# Searching films with (11-20) faces for a wanted surface energy

Which of these 11 films with (11-20) faces has a surface energy of 1.938 J/m², within 0.060 J/m²? We calculate the surface energy for one candidate at a time, using PET-OMat-S in UPET 0.3.1. The table below lists the mean nearest-neighbour distance for each candidate, taken from earlier calculations.

```json
[
  {"candidate": "SnPbSeS(11-20)", "crystal structure": "R3m", "film": "8.5 Å", "mean nearest-neighbour distance (Å)": 2.72},
  {"candidate": "TaSi2SnC2(11-20)", "crystal structure": "P3m1", "film": "4.7 Å", "mean nearest-neighbour distance (Å)": 2.00},
  {"candidate": "CuAgBr2(11-20)", "crystal structure": "R3m", "film": "8.4 Å", "mean nearest-neighbour distance (Å)": 2.47},
  {"candidate": "VAlC2(11-20)", "crystal structure": "P6_3mc", "film": "8.2 Å", "mean nearest-neighbour distance (Å)": 1.89},
  {"candidate": "Si6GeC(11-20)", "crystal structure": "R3m", "film": "5.5 Å", "mean nearest-neighbour distance (Å)": 2.18},
  {"candidate": "SrAl2Si2(11-20)", "crystal structure": "P-3m1", "film": "4.2 Å", "mean nearest-neighbour distance (Å)": 2.61},
  {"candidate": "NaCuAs(11-20)", "crystal structure": "P6_3/mmc", "film": "8.1 Å", "mean nearest-neighbour distance (Å)": 2.52},
  {"candidate": "Sr2AgPtAs2(11-20)", "crystal structure": "P-6m2", "film": "4.3 Å", "mean nearest-neighbour distance (Å)": 2.69},
  {"candidate": "CaHfPN(11-20)", "crystal structure": "R3m", "film": "5.3 Å", "mean nearest-neighbour distance (Å)": 2.25},
  {"candidate": "KYS2(11-20)", "crystal structure": "R-3m", "film": "10.1 Å", "mean nearest-neighbour distance (Å)": 2.80},
  {"candidate": "GeSn2Pb(11-20)", "crystal structure": "P3m1", "film": "9.2 Å", "mean nearest-neighbour distance (Å)": 2.77}
]
```

Earlier results for films with (11-20) faces show that those with a larger mean nearest-neighbour distance mostly have a lower surface energy. We use this to guide our choice.

For KYS2(11-20), the first one we try, the surface energy is 0.665 J/m². To bring the value up, we go to a crystal with a smaller mean nearest-neighbour distance: Si6GeC(11-20), at 2.18 Å. This gives 1.096 J/m². That is too low, so next we try a crystal with a smaller mean nearest-neighbour distance: VAlC2(11-20), whose mean nearest-neighbour distance is 1.89 Å. It gives 1.936 J/m². So this is the crystal we were looking for, and the search stops here after three runs.